In this example we search for a value of the pressure. At that value, the maximum zone-centre phonon frequency without LO shift of TaCuAg2Te4 (P-42m) should be 211.51 cm⁻¹, give or take 0.70 cm⁻¹. We use r2SCAN in the unnamed code for every run. Only the following settings can be chosen for a run: 0, 1.5, 3 and 6 GPa.

Our starting point is 0 GPa. There the calculation gives 209.03 cm⁻¹.

A result that is too low at the outermost setting leaves only one direction open. The subsequent run therefore used 3 GPa, for which the value was 214.69 cm⁻¹.

Draw a straight line through the last two runs. It reaches the target at about 1.3 GPa. The nearest available setting is 1.5 GPa, which gives 211.32 cm⁻¹.

We have hit the target within the tolerance. The search is over.